For YNiBi (half-Heusler), we need the pressure at which its lattice parameter a comes to 6.28 Å within 0.01 Å. We find it with PET-MAD-S 1.6 runs in UPET 0.3.1. Only the settings 0, 2, 4 and 8 GPa are available for runs.

At 4 GPa, the first result is 6.36 Å.
The value so far is too high. Since pressure usually shortens the lattice parameters, the next run uses 8 GPa, which gives 6.28 Å.
This lies within the tolerance of the target, so the search ends after two runs.